The task is to find, among 10 gallium-doped crystals that contain tin, one with a substitution energy of 0.55 eV, within 0.09 eV. Candidates are calculated one by one with HSE06 in the unnamed code.

The distance to the site's neighbours of every candidate has been calculated before. These values appear in the table.

```
candidate,crystal structure,defect,mean distance to neighbours (Å)
CdSnP2,I-42d,"Ga-doped, cell of 32 atoms",2.4113
Mo3Sn,Pm-3n,"Ga-doped, cell of 32 atoms",2.7678
CuSn,NiAs type,"Ga-doped, cell of 32 atoms",2.6432
CuSn2Sb3,Cc,"Ga-doped, cell of 36 atoms",2.6882
Sr2SnO4,Cmce,"Ga-doped, cell of 28 atoms",1.9860
CdSnO3,Pnma,"Ga-doped, cell of 40 atoms",2.0054
InNi3Sn2,P6/mmm,"Ga-doped, cell of 36 atoms",2.5577
Nb3Sn,Pm-3n,"Ga-doped, cell of 32 atoms",2.8626
RhSn2,I4/mcm,"Ga-doped, cell of 24 atoms",3.1778
CaRu4Sn6,I-42m,"Ga-doped, cell of 33 atoms",2.6527
```

For gallium-doped crystals that contain tin, distance to the site's neighbours and substitution energy mostly move in opposite directions in earlier results. A larger distance to the site's neighbours thus points to a lower substitution energy. This rule is limited to gallium-doped crystals that contain tin. Ga-doped CuSn is calculated first and gives 0.06 eV. Below target. We move to a smaller distance to the site's neighbours and calculate Ga-doped CdSnP2, at 2.4113 Å. This gives 0.60 eV. The result matches the target within the tolerance. The search ends with this crystal after two runs.